**What pressure gives LiNbSe3 (R-3c) the volume per atom we want?**

At which pressure does the volume per atom of LiNbSe3 (R-3c) reach 22.34 Å³, give or take 0.06 Å³? Calculations with vdW-DF-cx in SIESTA 5.4.2 can answer that. The choice is limited to the settings that can actually be calculated, namely 0, 1, 2 and 4 GPa.

The search opens at 2 GPa, with a result of 21.71 Å³. With the current value too low, we can use a simple physical fact. Pressure lowers the volume per atom. Following this, the search moves to 0 GPa and obtains 22.35 Å³.

That is close enough, and the search ends. Between the runs, an interpolation puts the exact value of 22.34 Å³ at about 0.03 GPa.